The aim is to identify, among 11 crystals that contain tungsten, one with a mean nearest-neighbour distance of 2.01 Å within 0.03 Å. The candidates are calculated one after the other with PET-OMat-S in UPET 0.3.1. The mean atomic mass of each candidate is already known and is listed in the table below.

| candidate | structure | mean atomic mass (u) |
|---|---|---|
| Tl2WCl6 | Fm-3m | 89.5 |
| WSbO4 | I4_1/a | 61.6 |
| TiWN2 | P-6m2 | 64.9 |
| TaW7 | P-4m2 | 183.5 |
| TiVW2 | P2/m | 116.6 |
| W2Mo4Si3 | C2 | 92.9 |
| TaNb4W8Mo | Amm2 | 151.4 |
| CrReW2O12 | Imm2 | 49.9 |
| WMoO6 | Amm2 | 47.0 |
| Li8WO6 | R-3 | 22.4 |
| Ta2W4C3N3 | Cm | 97.9 |

Earlier results for crystals that contain tungsten show that those with a higher mean atomic mass mostly have a larger mean nearest-neighbour distance. This is used to guide the choice of candidates.

A value of 2.16 Å results for TiWN2, the first candidate. To lower the result, a crystal with a lower mean atomic mass is required, and WMoO6, with 47.0 u, is selected. It gives 1.83 Å. If the last two results are joined by a straight line, the target corresponds to a mean atomic mass of about 56.8 u. Among the remaining crystals, WSbO4, at 61.6 u, lies nearest. It yields 1.99 Å. This crystal is therefore the one that was sought, and the search ends.